Calculations with PBEsol in the unnamed plane-wave code are used to identify which of 13 crystals that contain magnesium has a refractive index of 2.05, within 0.03. The candidates are treated one at a time. For each candidate, the minimum direct gap has been obtained in earlier calculations. These values are as follows.

| candidate | structure | minimum direct gap (eV) |
|---|---|---|
| CaMgC4 | Cmmm | 2.48 |
| Mg2Nb2O7 | C2/m | 3.53 |
| Mg3ZnO4 | Pm-3m | 3.37 |
| MgP2O6 | C2/m | 5.23 |
| La2MgSiO6 | R-3 | 4.16 |
| MgZn5Te6 | Pmm2 | 1.34 |
| Mg4Te3S | Cm | 1.82 |
| MgH2 | Pbcn | 3.52 |
| CaMg2ZnCd2S6 | Cm | 2.07 |
| KMgF3 | cubic perovskite | 7.44 |
| MgH2 | rutile | 4.40 |
| MgCd2S3 | Cmc2_1 | 1.74 |
| Mg2TiGeO6 | C2/m | 2.46 |

Among crystals that contain magnesium, a larger minimum direct gap has mostly gone with a lower refractive index in earlier results, and the search makes use of this.

For La2MgSiO6, the first candidate, the calculated refractive index is 2.18.

With the value too high, MgP2O6 is chosen next for its larger minimum direct gap of 5.23 eV. Its result is 1.68.

A straight line through the last two results puts the target at a minimum direct gap of about 4.44 eV. Of those left, MgH2 (rutile) comes nearest (4.40 eV), and it gives 2.04.

Having reached the target after three runs, the search ends with this crystal.